Setting the mean nearest-neighbour distance of CrAgTe2 (R3m) by adjusting the biaxial strain in the (0001) plane

At what biaxial strain in the (0001) plane does CrAgTe2 (R3m) reach a mean nearest-neighbour distance of 2.745 Å, to within 0.001 Å? Calculations with PBE in the unnamed plane-wave code answer this. We can run calculations at 0, +1, +2 and +3 % and at no other settings.

A first calculation at +2 % yields 2.758 Å. As stretching a crystal usually moves its atoms apart, and the result so far is too high, +1 % is tried next. It yields 2.751 Å. From a straight line through the last two runs, the target should lie near +0.1 %. A run at 0 %, the nearest setting on offer, gives 2.744 Å. The result lies within the tolerance, which ends the search after three runs.